**On the biaxial strain in the (100) plane required for a given band gap of ScAlGa2O6 (P1)**

The question considered here is which biaxial strain in the (100) plane gives ScAlGa2O6 (P1) a band gap of 2.947 eV, to within 0.008 eV. It is answered with PBEsol calculations carried out in the unnamed code. The set of settings at which calculations were possible is limited to 0, +0.5, +1 and +1.5 %.

The first calculation, at 0 %, gives 3.046 eV. A value that is too high at an extreme setting leaves only one direction open. Accordingly, +0.5 % was examined next, and it gave 3.009 eV. A straight line through the preceding two runs meets the target at approximately +1.34 %. Since +1.5 % is the nearest setting available, the calculation is made there, giving 2.933 eV. The target falls between the values found at +0.5 % and +1.5 %. An intermediate setting, +1 %, is chosen next and gives 2.971 eV. The search ends without a suitable setting. Although 2.947 eV lies between the results for +1 % and +1.5 %, which are adjacent among the available settings, both fall outside the tolerance. Of these, +1.5 % comes closest, giving 2.933 eV, and a straight line between the two results would reach the target near +1.32 %.